### Finding a crystal with a set effective hole mass among crystals of space group Imm2

We search 9 crystals of space group Imm2 for an effective hole mass of 0.29 mₑ, within 0.01 mₑ, running rev-vdW-DF2 in CP2K for one candidate at a time. The candidates and their band gap, as found in earlier calculations, are these:

<table>
<tr><th>candidate</th><th>band gap (eV)</th></tr>
<tr><td>Al3SbAsP</td><td>1.173</td></tr>
<tr><td>Si2Sn</td><td>0.329</td></tr>
<tr><td>B3AsP2</td><td>1.228</td></tr>
<tr><td>B3Sb2As</td><td>0.787</td></tr>
<tr><td>Al2GaAs2P</td><td>1.451</td></tr>
<tr><td>Zn3TeSeS</td><td>0.843</td></tr>
<tr><td>WSeS</td><td>0.937</td></tr>
<tr><td>Al3In2Sb5</td><td>0.340</td></tr>
<tr><td>Cd3TeSeS</td><td>0.310</td></tr>
</table>

Among crystals of space group Imm2, a larger band gap has mostly gone with a larger effective hole mass in earlier results, and this guides which candidate we try.

1. First up is Al3SbAsP, which gives 0.24 mₑ.
2. That's too low, so next is a crystal with a larger band gap: B3AsP2, at 1.228 eV. It gives 0.28 mₑ.

This is the crystal we were looking for, so the search ends here.